**The strain along [001] under uniaxial stress that gives Sr4Te3S (Pm-3m) a chosen volume per atom**

For Sr4Te3S (Pm-3m), the volume per atom depends on strain along [001] under uniaxial stress. The aim is a value of 32.659 Å³, within 0.050 Å³. The calculations are done with LDA in GPAW 26.7.0. The settings at which a calculation may be performed are restricted to -1, 0, +1 and +2 %.

The search begins at 0 %. There the value is 32.759 Å³.

So far the result was too high. It is known that stretching a crystal usually gives it more volume. That pointed to -1 % as the next setting. The run gave 32.501 Å³. No setting meets the target of 32.659 Å³. The target lies between the results for -1 % and 0 %. These two settings are neighbours. Neither result is within the tolerance. The closest is 0 %, at 32.759 Å³. A straight line between the two results reaches 32.659 Å³ at about -0.4 %.